The aim is to find the thickness of a film with (001) faces that brings the minimum direct gap of SiO2 (P4_12_12) to 3.795 eV, to within 0.020 eV. Each run is a calculation with PBEsol in GPAW. Calculations are available only at 5.3, 10.6, 15.8 and 21.1 Å.

The calculation at 15.8 Å, the first in the series, gives 3.874 eV.

Too high so far. A second run at 21.1 Å is needed to see which way to go, and it gives 3.908 eV.

The direction was wrong, so the search turns around to 10.6 Å. It gives 3.803 eV.

Since the value is now within the tolerance, no further runs are needed. The search took three runs in all.